**Screening crystals of space group R32 by band gap**

We searched 10 crystals of space group R32 for a band gap of 3.81 eV (tolerance 0.20 eV), calculating one candidate after another with PBEsol in GPAW. All structures were relaxed with PBE before these calculations.

The table lists the known mean atomic mass of every candidate.

| candidate | mean atomic mass (u) |
|---|---|
| GaInO3 | 46.5 |
| LaLuAl2O6 | 46.4 |
| LaLu2YO6 | 67.4 |
| Be2TlBO3F2 | 35.5 |
| LaAl2BiO6 | 49.8 |
| In4Se3S3 | 79.2 |
| KCuBi2O6 | 61.7 |
| SrLu2SnO6 | 65.2 |
| LaYGa2O6 | 46.3 |
| LaYSc2O6 | 41.4 |

The choice is guided by earlier results for crystals of space group R32: in these, a higher mean atomic mass usually comes with a smaller band gap.

Starting with KCuBi2O6, we obtain 0.00 eV.

Below the target, hence a lower mean atomic mass: LaYSc2O6, with 41.4 u, gives 3.89 eV.

So this is the one, and the search is complete after two runs.